# Search among crystals of four elements for a wanted effective electron mass

Question: which of 11 crystals of four elements has an effective electron mass of 0.181 mₑ, within 0.010 mₑ? The effective electron mass is calculated for one candidate at a time with MS2 in GPAW. Structures: relaxed with PBEsol before these calculations.

Known minimum direct gap per candidate, taken from previous calculations:

| candidate | minimum direct gap (eV) |
|---|---|
| ZnCdSn2O6 (R3) | 1.54 |
| MgZn8CdO10 (P3m1) | 0.32 |
| HfSi2SnO8 (I-4m2) | 3.42 |
| KNa2TlF6 (Fm-3m) | 3.98 |
| ZnAl4CdO8 (F-43m) | 3.42 |
| ZnIn4CdO8 (F-43m) | 1.34 |
| Li2HgGeO4 (C222_1) | 1.76 |
| AlBBiAs (R3m) | 0.60 |
| Lu2AlGaO6 (R3) | 4.44 |
| Cs2SnI3Br3 (Fmm2) | 0.74 |
| ZnGa4CdO8 (F-43m) | 2.13 |

Guide for the search: in crystals of four elements, earlier results pair a larger minimum direct gap mostly with a larger effective electron mass. For Lu2AlGaO6, calculated first, the result is 0.348 mₑ. The result is too high. The next candidate is HfSi2SnO8, with a smaller minimum direct gap of 3.42 eV. It gives 0.413 mₑ. Contrary to the expected trend, HfSi2SnO8 ends up further from the target. The minimum direct gap does not account for everything. Since the value is above the target, ZnIn4CdO8 follows, with its smaller minimum direct gap of 1.34 eV. It gives 0.176 mₑ. That matches the target within tolerance. The search ends with this crystal.